The task is to find, among 16 crystals of space group R3m, a crystal whose effective hole mass is 0.106 mₑ within 0.020 mₑ. We use PBE in VASP and calculate one candidate after the other. The table below lists the minimum direct gap for each candidate, taken from earlier calculations.

```
candidate,minimum direct gap (eV)
NaLaTeSe,2.30
Al6GaAs7,1.20
Al5Sb2As3,0.48
Al2In2AsP3,1.23
Mg2Zn5CdS8,1.71
Ti2AlNi2P,0.35
Al2GaIn4P7,0.73
Al4GaSb2As3,0.35
Mg2AsI,0.72
Al6GaP7,2.12
CsGeCl3,2.08
Zn3AlInO6,1.28
Ga7As5P2,0.45
Al4GaSb5,0.53
Al5AsP4,2.27
GaBSbAs,0.72
```

For crystals of space group R3m, a larger minimum direct gap mostly goes with a larger effective hole mass, according to earlier results. This helps us decide which candidate to try. We start with GaBSbAs. Its effective hole mass is 0.130 mₑ. The result is above the target. We therefore pick a crystal with a smaller minimum direct gap, Al4GaSb5 (0.53 eV), and get 0.115 mₑ. That is close enough to the target of 0.106 mₑ, so the search ends with this crystal after two runs.